The task is to find the share of Ga replaced by Al at which GaP (zinc blende) has a static permittivity of 10.56, allowing a deviation of 0.10. To do so, we perform calculations with PBEsol in VASP. In the present case, a calculation can be run at 0, 25, 50, 75 and 100 % only.

We begin at 25 % and obtain 12.12. The value is above the target, but one run alone does not show which way to move. A second run at 50 % yields 11.61. The change went the right way but fell short. A further step, to 100 %, yields 10.53. This lies within the tolerance, and we stop the search at this point. If we interpolate between the results, we find that exactly 10.56 would be obtained at approximately 98.6 %.

Each run mentioned in this section appears in the table below, in chronological order.

| share replaced (%) | static relative permittivity |
|---|---|
| 25 | 12.12 |
| 50 | 11.61 |
| 100 | 10.53 |